### Screening of crystals that contain tin by maximum zone-centre phonon frequency without LO shift

Which of 12 crystals that contain tin has a maximum zone-centre phonon frequency without LO shift of 118 cm⁻¹, within 20 cm⁻¹? The maximum zone-centre phonon frequency without LO shift is calculated with PBE+D3(BJ) in SIESTA, one candidate at a time.

Values of volume per atom for the candidates are known from earlier calculations and are given in the following table.

```
candidate  structure  volume per atom (Å³)
Sn3N4         P6_3/m                  17.2
ZnSnN2          R-3m                  11.5
Mg3SnO4         Cmmm                  11.5
ZnSnO2          P4mm                  16.3
ZnSn3O4         Pmm2                  17.6
SnO2        P4_2/mnm                  12.8
Si3SnC4         Pmm2                  11.7
MgSnN2          P3m1                  14.5
MgSnN2           R3m                  14.5
CsSnI2Cl        Pmmm                  41.6
SiSnC2        P6_3mc                  13.3
SnPbO2        P4/nmm                  19.6
```

Among crystals that contain tin, earlier results indicate that a larger volume per atom mostly goes with a lower maximum zone-centre phonon frequency without LO shift. The choice of candidates was guided by this. Starting with ZnSn3O4, a maximum zone-centre phonon frequency without LO shift of 517 cm⁻¹ is obtained. To bring the value down, CsSnI2Cl is calculated (volume per atom 41.6 Å³, larger): 120 cm⁻¹. The crystal sought is therefore this one. No further candidates were examined.